Question: which of 11 films with (10-10) faces has a surface energy of 0.8 J/m², within 0.1 J/m²? The surface energy is calculated with SevenNet-0 in SevenNet 0.13.0, one candidate at a time.

From earlier calculations, the mean nearest-neighbour distance is known for every candidate. It is listed below.

| candidate | crystal structure | film | mean nearest-neighbour distance (Å) |
|---|---|---|---|
| YMgTl(10-10) | P-62m | 6.5 Å | 3.01 |
| TiMoC2(10-10) | R-3m | 3.5 Å | 2.04 |
| ZrTaC2(10-10) | R-3m | 3.7 Å | 2.16 |
| HfN(10-10) | NiAs type | 8.1 Å | 2.23 |
| Co2Rh(10-10) | P-3m1 | 6.7 Å | 2.42 |
| MgTe(10-10) | wurtzite | 11.9 Å | 2.76 |
| ZrRu2(10-10) | P6_3/mmc | 8.9 Å | 2.65 |
| FeGe(10-10) | P6/mmm | 10.0 Å | 2.44 |
| CuSn(10-10) | NiAs type | 14.6 Å | 2.60 |
| YGaPb(10-10) | P-62m | 6.6 Å | 2.95 |
| Sn3Te2Se(10-10) | P-3m1 | 7.6 Å | 2.90 |

Earlier results for films with (10-10) faces show a trend. Those with a larger mean nearest-neighbour distance mostly have a lower surface energy. This guides the choice.

First candidate: FeGe(10-10), giving 1.4 J/m².

Too high. Next comes a crystal with a larger mean nearest-neighbour distance, ZrRu2(10-10) (2.65 Å). Result: 2.0 J/m².

With ZrRu2(10-10) the result got worse, not better. So the mean nearest-neighbour distance is not the whole story. The search continues. Since the result is too high, the next candidate has a larger mean nearest-neighbour distance. This is YMgTl(10-10), with 3.01 Å. Its result: 0.8 J/m².

That is close enough to 0.8 J/m². This crystal is the answer.